Calculations with VASP at the PBEsol level are used to find the biaxial strain in the (001) plane at which IrW (Pmma) has a volume per atom of 14.599 Å³ ± 0.020 Å³. The permitted settings are -0.75, 0, +0.75 and +1.5 %. No other values can be requested.

Starting value: 14.745 Å³ at 0 %.

The current value is too high. Since stretching a crystal usually gives it more volume, the next setting is -0.75 %, which gives 14.598 Å³.

That lies within the tolerance, so no further runs are made.

The interpolated setting for exactly 14.599 Å³ is about -0.745 %.